Searching films with (11-20) faces for a target ionisation energy

Among 12 films with (11-20) faces, one with an ionisation energy within 0.07 eV of 5.83 eV is sought. Calculations with rSCAN in GPAW are run for one candidate at a time. The geometries come from an earlier relaxation with PBEsol.

The table below lists the band gap of each candidate, taken from earlier calculations.

```json
[
  {"candidate": "AlGa2AsP2(11-20)", "crystal structure": "P3m1", "film": "3.9 Å", "band gap (eV)": 2.2},
  {"candidate": "Ge(11-20)", "crystal structure": "P6_3/mmc", "film": "10.0 Å, H-capped", "band gap (eV)": 1.3},
  {"candidate": "GaAlN2(11-20)", "crystal structure": "R-3m", "film": "8.8 Å", "band gap (eV)": 0.7},
  {"candidate": "GaP(11-20)", "crystal structure": "wurtzite", "film": "5.7 Å", "band gap (eV)": 1.3},
  {"candidate": "CuH(11-20)", "crystal structure": "wurtzite", "film": "5.7 Å", "band gap (eV)": 1.1},
  {"candidate": "ZnHgTeSe(11-20)", "crystal structure": "P3m1", "film": "4.3 Å", "band gap (eV)": 2.3},
  {"candidate": "GeTe(11-20)", "crystal structure": "R3m", "film": "10.4 Å", "band gap (eV)": 0.6},
  {"candidate": "Zn3Te2S(11-20)", "crystal structure": "P3m1", "film": "4.1 Å", "band gap (eV)": 3.0},
  {"candidate": "Si2Ge(11-20)", "crystal structure": "P3m1", "film": "3.9 Å, H-capped", "band gap (eV)": 2.4},
  {"candidate": "VInC2(11-20)", "crystal structure": "R3m", "film": "10.2 Å", "band gap (eV)": 0.4},
  {"candidate": "CsNbF6(11-20)", "crystal structure": "R-3", "film": "8.0 Å", "band gap (eV)": 6.2},
  {"candidate": "AlP(11-20)", "crystal structure": "wurtzite", "film": "11.6 Å", "band gap (eV)": 2.1}
]
```

Earlier results for films with (11-20) faces show that those with a larger band gap mostly have a higher ionisation energy. This guides the choice of candidates.

First in line is Ge(11-20), with an ionisation energy of 4.70 eV.

With the result too low, Si2Ge(11-20) follows, having a larger band gap of 2.4 eV. It gives 5.24 eV.

Following a straight line through the previous two results, a band gap of about 3.6 eV should hit the target. The candidate nearest to that is Zn3Te2S(11-20) (3.0 eV), giving 5.87 eV.

That makes it the crystal sought, and the search stops after three runs.